The goal is to find the biaxial strain in the (001) plane that brings the mean nearest-neighbour distance of La3YO6 (Cm) to 2.317 Å, with a tolerance of 0.001 Å. Each run is a PBEsol calculation in VASP 6.6.1. In this exercise, calculations are limited to -2, -1, 0, +1 and +2 %.

At 0 %, the first calculation gives 2.326 Å.

The current value is too high. We know that stretching a crystal usually moves its atoms apart. That points to -2 % as the next setting, and it gives 2.313 Å.

A linear estimate based on the last two runs points to about -1.4 %. We take the nearest available setting, -1 %, which gives 2.320 Å.

So -2 % and -1 % bracket the target of 2.317 Å, yet neither result is close enough. The nearer one is -1 %, giving 2.320 Å. If we draw a straight line between the two results, it reaches the target at roughly -1.4 %.